Screening of crystals of space group P-4m2 that contain bromine for a given formation energy

This report covers a search among 9 crystals of space group P-4m2 that contain bromine for a formation energy of -0.3342 eV/atom within 0.0600 eV/atom. Each candidate is calculated separately with PBEsol in VASP.

For each candidate, the mean nearest-neighbour distance from earlier calculations is as follows.

```
candidate     mean nearest-neighbour distance (Å)
Ni2AsBr                                     2.301
Cs2Sn2Br3Cl3                                3.028
Ca6As2I3Br3                                 2.954
Ni2SbBr                                     2.419
CuAgBr2                                     2.484
Ni2BiBr                                     2.434
Ni2PBr                                      2.224
Co2BrN                                      1.959
Na2Ge2Br3Cl3                                2.817
```

Guiding rule, from earlier results for crystals of space group P-4m2 that contain bromine: the mean nearest-neighbour distance and the formation energy mostly move in opposite directions, so a larger mean nearest-neighbour distance points to a lower formation energy.

The first candidate is Ni2BiBr. Its formation energy comes out as 0.2021 eV/atom.

The result is too high. Na2Ge2Br3Cl3, with a larger mean nearest-neighbour distance (2.817 Å), follows and gives -1.0394 eV/atom.

A straight line through the last two results puts the target at a mean nearest-neighbour distance of about 2.599 Å. Of the remaining candidates, CuAgBr2 (2.484 Å) is nearest. It gives -0.3521 eV/atom.

This is the crystal that was looked for, and the search ends.